**Finding the share of Zn replaced by Be at which ZnS (zinc blende) reaches a target Debye temperature**

For ZnS (zinc blende), we look for the share of Zn replaced by Be that brings the Debye temperature to 702 K, within 20 K. The runs are done with PET-OMAD-S in UPET 0.3.1. Runs can only be done at 0, 25, 50, 75 and 100 %. Nothing in between is available.

We start at 0 % and obtain 350 K. Run 1 was at an end of the available range. The value was too low. The search continues on the one remaining side. Setting 50 % gives 473 K.

Right direction, but too short a step. The run at 75 %, further on, yields 558 K. The target is still ahead in the same direction. At 100 %, the result is 694 K. The run at 100 % gives 694 K, which meets the target, after four runs in total.

The following table summarizes every run so far, in chronological order.

| share replaced (%) | elastic Debye temperature (K) |
|---|---|
| 0 | 350 |
| 50 | 473 |
| 75 | 558 |
| 100 | 694 |